The aim was to find the biaxial strain in the (100) plane at which the volume per atom of HfSi2O6 (C222) reached 16.58 Å³ within 0.03 Å³. This was determined from PBEsol calculations in VASP 6.6.1. The grid of settings comprised -2.4, -1.6, -0.8 and 0 % only.

The initial setting was 0 %, giving 16.94 Å³. The value obtained so far was too high. Since stretching a crystal usually gives it more volume, the next run used -1.6 %, which gave 16.67 Å³.

A straight line through the last two runs reached the target at about -2.13 %. The nearest available setting was -2.4 %, which gave 16.52 Å³. No setting met the tolerance. The target of 16.58 Å³ lay between the results for -2.4 % and -1.6 %, which are neighbouring settings, but neither result was close enough. The closer one was -2.4 %, with 16.52 Å³. Linear interpolation between the two results placed the target at about -2.08 %.

The following table summarizes every run carried out for this section, in chronological order.

| strain (%) | volume per atom (Å³) |
|---|---|
| 0 | 16.94 |
| -1.6 | 16.67 |
| -2.4 | 16.52 |